**Matching a specified density of states near the Fermi level among films that contain vanadium**

Objective: identify which of 16 films that contain vanadium has a density of states near the Fermi level of 0.639 states/eV per atom, within 0.020 states/eV per atom. The density of states near the Fermi level is calculated for one candidate at a time with PBEsol in VASP. The candidates and their mean nearest-neighbour distance, as obtained in earlier calculations:

\begin{tabular}{lrrr}
\hline
candidate & crystal structure & film & mean nearest-neighbour distance (Å) \\
\hline
LiVO2(11-20) & R-3m & 5.5 Å & 1.8890 \\
NbVN2(11-20) & P3m1 & 9.2 Å & 1.8846 \\
VNi2Si3(111) & – & 12 Å, V at the surface & 2.3000 \\
Ta2VC3(010) & C2/c & 4.6 Å & 2.0824 \\
V3B2(100) & P4/mbm & 5.7 Å & 2.0158 \\
VRuO4(010) & P2\_1/c & 4.8 Å & 1.8006 \\
VPd3(100) & I4/mmm & 7.6 Å & 2.5764 \\
HfVNiSi2(100) & I-4m2 & 5.6 Å & 2.4036 \\
TaVC(11-20) & P3m1 & 6.0 Å & 2.0108 \\
TaVO4(100) & Cmmm & 13.1 Å & 1.9131 \\
TiVSi2(010) & Cmmm & 4.2 Å & 2.5138 \\
V2RuMo(110) & Heusler & 4.2 Å & 2.4231 \\
TaNbVC3(010) & Imm2 & 6.6 Å & 2.0943 \\
VNi2(110) & Immm & 10.2 Å & 2.4300 \\
V2CO(11-20) & R-3m & 4.4 Å & 1.9711 \\
ZrVC2(11-20) & R-3m & 9.3 Å & 2.0478 \\
\hline
\end{tabular}

Selection rule, valid for films that contain vanadium: a larger mean nearest-neighbour distance mostly indicates a higher density of states near the Fermi level, according to earlier results.

The search begins with ZrVC2(11-20), which gives 0.473 states/eV per atom. To raise the result, VNi2Si3(111) is chosen, whose mean nearest-neighbour distance is larger (2.3000 Å). Its value is 0.636 states/eV per atom. This crystal meets the criterion, which concludes the search.